One at a time, 15 crystals that contain arsenic are calculated with r2SCAN in GPAW until one has an effective hole mass of 0.198 mₑ, within 0.010 mₑ.

From earlier calculations, the candidates have the following values of band gap.

```
candidate	structure	band gap (eV)
Ga5In2As7	Cm	0.551
BaCdAsF	P4/nmm	1.323
ZnSiAs2	I-42d	1.427
Ca2AsF	P-3m1	0.351
Al2InSbAs2	I-4m2	1.137
In5AsP4	Cm	0.812
AlGaIn4As6	Cm	0.462
CsRbAs2O4	Pmc2_1	4.200
AlGa2As2N	I-4m2	0.380
ScNiAs	half-Heusler	0.581
Al3Ga3Sb4As2	Cm	0.786
Ga2CdGeAs4	I-42m	0.450
Al3Sb2As	Cm	1.223
Al5InAs5P	Pm	1.516
Li6SbAs	P4/nmm	1.297
```

Earlier results suggest a rule for crystals that contain arsenic. Those with a larger band gap mostly show a larger effective hole mass, and the next candidate is picked accordingly.

Starting with In5AsP4, the result is 0.154 mₑ.

Too low. The next candidate should have a larger band gap, so Al2InSbAs2 (1.137 eV) is tried. It gives 0.180 mₑ.

Linear estimate from the last two results: a band gap of about 1.362 eV. The closest remaining candidate is BaCdAsF, at 1.323 eV. It gives 0.425 mₑ.

Above the target, so the search moves to a smaller band gap. Al3Sb2As, with 1.223 eV, gives 0.222 mₑ.

The search stops here without a result. The target was 0.198 mₑ. Going by the rule and the values gathered, the band gap should lie between 1.137 eV and 1.223 eV, yet no candidate still to be tried falls within those bounds. Al2InSbAs2 came closest, at 0.180 mₑ.